## Determination of the thickness of a film with (10-10) faces at which Sn3Te2Se (P-3m1) attains a prescribed mean nearest-neighbour distance

It is asked at which thickness of a film with (10-10) faces the mean nearest-neighbour distance of Sn3Te2Se (P-3m1) reaches 2.876 Å, within 0.005 Å. The question is answered by calculations with PBEsol in VASP 6.6.1. The settings open to calculation are restricted to 3.8, 7.6, 11.4 and 15.1 Å.

A value of 2.849 Å results from the first run, at 3.8 Å.

A value that is too low was obtained in the first run, which used the end point of the range of settings. The remaining settings all lie on one side of it, and 7.6 Å is taken next. It gives 2.878 Å. The deviation from the target of 2.876 Å is within the tolerance, so the search stops here, after two runs in all.